Wanted is the pressure at which the lattice parameter c of Ti3C2 (P6_3/mmc) comes to 14.962 Å, give or take 0.009 Å. The answer comes from calculations with GFN1-xTB in tblite 0.8.0. The available settings are limited to 0, 2, 4, 6 and 8 GPa.

The first run is at 8 GPa and gives 14.899 Å. So far the value is too low. It is known that pressure usually shortens the lattice parameters. This points to 6 GPa as the next setting. The result is 14.936 Å.

A straight line through the last two runs reaches the target near 4.6 GPa. The nearest available setting is 4 GPa, which gives 14.979 Å. No setting meets the target. The target 14.962 Å falls between the results for 4 GPa and 6 GPa, which are neighbours. Both miss the tolerance. The nearer one is 4 GPa, at 14.979 Å. Linear interpolation gives about 4.8 GPa.